To find which of 11 crystals that contain zirconium reaches a formation energy of −1.940 eV/atom within 0.100 eV/atom, the candidates are calculated in turn with PBEsol in the unnamed code. Before the search begins, the mean nearest-neighbour distance of each candidate is taken from earlier calculations and listed in the table that follows.

| candidate | mean nearest-neighbour distance (Å) |
|---|---|
| Zr2Hf2SnSe10 (R-3m) | 2.70 |
| ZrHf3Pb8 (Cm) | 3.07 |
| MgZr2As3Cl (P4/mmm) | 2.63 |
| BaSrZrSnO6 (P4_2/m) | 2.19 |
| ZrNbN2 (P4/mmm) | 2.23 |
| Zr2SiGeO8 (I-4m2) | 1.76 |
| Zr3TiN4 (P4/mmm) | 2.18 |
| Zr3HfCN3 (Amm2) | 2.27 |
| Zr2HfTaN4 (P-6m2) | 2.23 |
| ZrNbC2 (P4/nmm) | 2.23 |
| ZrAsN2Cl (I-4m2) | 2.12 |

Among crystals that contain zirconium, a larger mean nearest-neighbour distance has mostly gone with a higher formation energy in earlier results. This trend guides the choice of candidates. For the first candidate, MgZr2As3Cl, the calculation gives −0.960 eV/atom. Because the value is too high, the search turns to Zr3HfCN3, which has a smaller mean nearest-neighbour distance (2.27 Å). The calculation gives −1.711 eV/atom. By a straight line through the two latest results, the target lies near a mean nearest-neighbour distance of 2.16 Å. So next is Zr3TiN4, at 2.18 Å: −1.882 eV/atom. This crystal is the one that was looked for, so the search ends here.